Which of 12 crystals that contain lutetium has a volume per atom of 20.15 Å³, to within 0.60 Å³? We calculate the volume per atom for one candidate at a time, using rev-vdW-DF2 in VASP. We begin with the mean atomic mass, already known for each candidate and collected in the table.

```
candidate    structure  mean atomic mass (u)
LuAuSn          P6_3mc                163.55
LuZnTlC2         P-4m2                 93.75
LuTlSe2           R-3m                134.32
LuSBr             Pmmn                 95.64
LuAuGe          P6_3mc                148.19
LuTlPI             R3m                134.31
Lu2AlAuSe5        P3m1                107.64
Lu2MnGeTe5        P3m1                123.95
Lu2O3             C2/m                 79.59
LuIn3       Cu3Au type                129.86
LuCu2Si2        I4/mmm                 71.65
Lu2S3             Pnma                 89.22
```

Among crystals that contain lutetium, earlier results show that a higher mean atomic mass mostly goes with a larger volume per atom. This trend helps us decide which candidate to try next.

First we calculate Lu2MnGeTe5 and obtain a volume per atom of 29.34 Å³. The value lies above the target, so the next candidate should have a lower mean atomic mass. We take Lu2O3, with 79.59 u, and obtain 13.04 Å³. If the last two results are joined by a straight line, the target falls at a mean atomic mass of about 98.94 u. The remaining candidate closest to this is LuSBr, with 95.64 u, and we find 27.50 Å³. The straight line through the two latest results meets the target at a mean atomic mass of about 87.48 u. Among the remaining crystals Lu2S3, with 89.22 u, is closest, and its result is 20.05 Å³. We have therefore found the crystal we were looking for, after four runs in total.